Which share of Zn replaced by Mg gives Zn3Be2O5 (Imm2) the wanted transverse speed of sound

This search looks for the share of Zn replaced by Mg at which the transverse speed of sound of Zn3Be2O5 (Imm2) comes to 4.29 km/s, within 0.06 km/s, using MACE-MPA-0+D3(BJ) in MACE 0.3.16. The search is limited to the settings 0, 33.3, 66.7 and 100 %.

The search begins at 66.7 %, with a result of 4.12 km/s. Too low, and with only one run the right direction is unclear, so we probe 100 %, which returns 4.40 km/s. Between 66.7 % and 100 % there is no further setting, and the target of 4.29 km/s sits between their results. Neither is within the tolerance. The search reports 100 % as the closest, at 4.40 km/s, and estimates by a straight line that the target lies near 87 %.